The goal is the biaxial strain in the (001) plane at which NaInO (P4/mmm) has a mean nearest-neighbour distance of 2.3036 Å, to within 0.0008 Å. Each run uses PBE in Quantum ESPRESSO 7.5. The available settings are -1.5, -0.75, 0, +0.75 and +1.5 %. No others can be computed.

We start at 0 % and get 2.3073 Å. The result is too high, and stretching a crystal usually moves its atoms apart. So -1.5 % is the next setting. It yields 2.2995 Å. By a linear estimate, the target lies at about -0.71 %. The closest available setting is -0.75 %, and it gives 2.3034 Å. That is within the tolerance, so no further run is needed. Total: three runs.